## Setting the volume per atom of AlB3N4 (Imm2) by varying the pressure

We ask at which pressure the volume per atom of AlB3N4 (Imm2) reaches 9.845 Å³, within 0.030 Å³. We answer this with PET-MAD-S 1.6+D3(BJ) calculations in UPET 0.3.1. Calculations are available only at 0, 0.5, 1 and 1.5 GPa.

The initial setting is 0 GPa. It yields 10.154 Å³. The result to date is too high. The next step follows from the fact that pressure lowers the volume per atom. Setting 0.5 GPa gives 9.848 Å³. The search is complete after two runs, as this result lies within the tolerance.